A wanted work function within a set of films that contain silicon

Among 15 films that contain silicon, we look for a work function of 4.926 eV, within 0.030 eV. The work function of each candidate is calculated in turn, with PBE in VASP 6.6.1. The table below lists the mean nearest-neighbour distance of each candidate, taken from earlier calculations.

```
candidate        crystal structure                     film  mean nearest-neighbour distance (Å)
TaReSi4(100)                  C2/m                    7.9 Å                               2.5360
ZrPtSi2(110)                Pmn2_1                   10.0 Å                               2.5121
W3Si5Ge(010)                  Fmm2                   20.7 Å                               2.5744
VW3Si8(010)                   Immm                    3.9 Å                               2.5000
TiSi2(001)                    Fddd                    4.3 Å                               2.4782
HfPtSi(010)                   Pnma                    3.9 Å                               2.5628
HfPtSi2(100)                Pmn2_1                    8.2 Å                               2.5491
Si3GeC2(100)                 I-4m2                    4.9 Å                               1.9611
CoPtMo2Si2(110)                  –   8 Å, Pt at the surface                               2.3947
Mg2SiSnN4(100)                 I-4                   11.8 Å                               1.8772
Ni3Si(111)              Cu3Au type                    8.1 Å                               2.4459
CoNi4Si5(001)                    –  11 Å, Co at the surface                               2.3119
VSi2(0001)                  P6_222                   12.7 Å                               2.4857
NiRuSi2(010)                Pmn2_1                    5.5 Å                               2.3310
TaWSi4(100)                   Cmmm                    4.6 Å                               2.5774
```

For films that contain silicon, earlier results give a useful rule: the mean nearest-neighbour distance and the work function mostly move in opposite directions, so a larger mean nearest-neighbour distance points to a smaller work function. We let this guide the search.

1. Our first calculation is for VSi2(0001), with a result of 4.155 eV.
2. The result is below the target, so the next candidate should have a smaller mean nearest-neighbour distance. We take Si3GeC2(100), whose mean nearest-neighbour distance is 1.9611 Å, and get 4.954 eV.

This result agrees with 4.926 eV within the tolerance, and the search ends with this crystal after two runs.